Finding a crystal with a target density of states near the Fermi level among crystals of space group P-6m2

The task is to find, among 9 crystals of space group P-6m2, a crystal with a density of states near the Fermi level of 0.830 states/eV per atom within 0.030 states/eV per atom. We calculate one candidate after another with rSCAN, using GPAW. For the geometry, we rely on a prior relaxation with rev-vdW-DF2. The following table gives the mean atomic mass for each candidate, which is known before the search.

```json
[
  {"candidate": "NbReTe2S2", "mean atomic mass (u)": 99.74},
  {"candidate": "RuWP2Br2", "mean atomic mass (u)": 84.44},
  {"candidate": "ZrSiC2", "mean atomic mass (u)": 35.83},
  {"candidate": "ReTeSe", "mean atomic mass (u)": 130.93},
  {"candidate": "AlBPN", "mean atomic mass (u)": 20.69},
  {"candidate": "CdSiO2", "mean atomic mass (u)": 43.12},
  {"candidate": "TiMoTe2S2", "mean atomic mass (u)": 77.19},
  {"candidate": "ZrWSn2S4", "mean atomic mass (u)": 80.09},
  {"candidate": "WAsBr", "mean atomic mass (u)": 112.89}
]
```

Earlier results for crystals of space group P-6m2 show that those with a higher mean atomic mass mostly have a higher density of states near the Fermi level. I use this to guide the choice. We start with ZrWSn2S4, whose density of states near the Fermi level comes out at 0.298 states/eV per atom. With the result below the target, we turn to a higher mean atomic mass. The candidate ReTeSe has a mean atomic mass of 130.93 u and gives 0.919 states/eV per atom. Drawing a straight line through the last two points, we find the target at a mean atomic mass of roughly 123.64 u. We choose WAsBr, whose mean atomic mass of 112.89 u lies closest, and obtain 0.697 states/eV per atom. For the target of 0.830 states/eV per atom, the rule and the results so far narrow the mean atomic mass to the range between 112.89 u and 130.93 u. None of the remaining candidates lies in that range, so the search finds no crystal. ReTeSe's value of 0.919 states/eV per atom is the closest I obtain.